The biaxial strain in the (010) plane at which the volume per atom of CuAg2Sn (Pmm2) reaches 18.06 Å³, within 0.03 Å³, is determined from calculations with PBE in VASP 6.6.1. Runs can be carried out at 0, +1, +2 and +3 % and at no other settings.

A first run at 0 % gives 17.92 Å³. The last value was found to be too low. This points to the side of +1 %, because stretching a crystal usually gives it more volume, and a value of 18.08 Å³ was obtained with that setting. This result meets the target within the tolerance. The search was accordingly concluded, two runs having been made in all. By interpolating between the calculated points, a setting of about +0.88 % is estimated for a value of exactly 18.06 Å³.